The shear strain between [1-100] and [11-20] at which the mean nearest-neighbour distance of ScNi5 (P6/mmm) reaches 2.3942 Å, within 0.0020 Å, is sought by calculations with CHGNet 0.3.0 in the chgnet package. No settings other than 0, +2.25, +4.5 and +6.75 % can be used for runs.

The initial calculation is performed at 0 % and yields 2.4384 Å. The first run was made at one end of the available settings, and its value was too high. Only settings on one side remain, so +4.5 % was run next. It gave 2.4094 Å.

By linear estimate, the target should be reached at about +6.9 %. The next run is therefore made at +6.75 %, which gives 2.3951 Å. The result is close enough to 2.3942 Å, so the search is ended. In total, three runs were made.